# Finding the strain along [110] under uniaxial stress that gives SnO2 (rutile) a chosen mean nearest-neighbour distance

We want to find the strain along [110] under uniaxial stress at which SnO2 (rutile) has a mean nearest-neighbour distance of 2.0426 Å, give or take 0.0009 Å. To do so, we run calculations with r2SCAN+rVV10 in the unnamed plane-wave code. It helps to keep in mind that the calculations cover just -0.8, 0, +0.8 and +1.6 %, and nothing beyond these settings.

At 0 %, the starting point, the result is 2.0517 Å. It is known that stretching a crystal usually moves its atoms apart. Because the result obtained so far is too high, the next run uses -0.8 %, and it yields 2.0430 Å. This result is within the tolerance, which brings the search to an end.